Selecting among crystals of space group Cm that contain selenium by minimum direct gap

Which of the 11 crystals of space group Cm that contain selenium has a minimum direct gap of 0.293 eV? A result within 0.030 eV is accepted, and the minimum direct gap is obtained for each candidate separately from r2SCAN+rVV10 calculations in VASP. The geometries were taken from an earlier relaxation carried out with r2SCAN+D3(BJ). Below, each candidate is listed together with its known mean atomic mass.

```
candidate    mean atomic mass (u)
Ga5InSe6                       78
Ga8Se5S3                       66
Sn3Se5S                        87
Nb2SeS3Br4                     68
Ga2In4TeSe5                    93
Mo4Se5S3                       73
Mo3TeSeS4                      69
MoSeS                          69
WMo3Se2S6                      68
SnSeS                          77
Sb4TeSe5                      101
```

The selection is guided by earlier results for crystals of space group Cm that contain selenium, in which a higher mean atomic mass mostly accompanies a smaller minimum direct gap.

1. A first calculation is made for SnSeS, giving 1.074 eV.
2. The value lies above the target. A candidate with a higher mean atomic mass is therefore needed, and Sb4TeSe5, with 101 u, is calculated, giving 0.280 eV.

This crystal meets the target within the tolerance, and no further candidates are examined after two runs.